## Search over biaxial strain in the (001) plane for a target mean nearest-neighbour distance in Tl2ICl (Amm2)

The task is to find the biaxial strain in the (001) plane at which the mean nearest-neighbour distance of Tl2ICl (Amm2) reaches 3.137 Å, within 0.001 Å, using rev-vdW-DF2 calculations in Quantum ESPRESSO. Runs are possible at -2.4, -1.6, -0.8 and 0 % only, so the answer has to be one of these settings.

With the setting at −0.8 %, the first result is 3.142 Å.

A second run at 0 % is needed, because the value is too high and one point alone does not show the direction. It gives 3.137 Å. That result lies close enough to 3.137 Å, so no further run is needed.